Matching a wanted band gap within crystals of space group P-4m2

This search looks among 8 crystals of space group P-4m2 for one whose band gap equals 0.41 eV, within 0.06 eV. Candidates are calculated one after the other with LDA in SIESTA. Before these calculations, the structures had been relaxed with a different method, PBE. The mean atomic mass of each candidate is already known and is listed below.

```
candidate   mean atomic mass (u)
FeNi3Pd3Pt                    93
FeCo2NiPt4                   127
Mg3CdO4                       31
HfFeNi                        98
AlInAs2                       73
AlInP2                        51
HfNbO4                        56
GaBP2                         36
```

In earlier results for crystals of space group P-4m2, the band gap mostly falls as the mean atomic mass rises, so that a higher mean atomic mass goes with a smaller band gap. The candidates are chosen accordingly.

The search begins with Mg3CdO4, which gives 1.64 eV. Since the value is too high, a candidate with a higher mean atomic mass is chosen next. This is FeNi3Pd3Pt, whose mean atomic mass is 93 u, and its result is 0.00 eV. The last two results, joined by a straight line, meet the target at a mean atomic mass of about 78 u. Of the remaining crystals, AlInAs2 (73 u) is closest. It gives 0.37 eV. With this result inside the tolerance, the crystal is identified, and the workflow stops after three runs.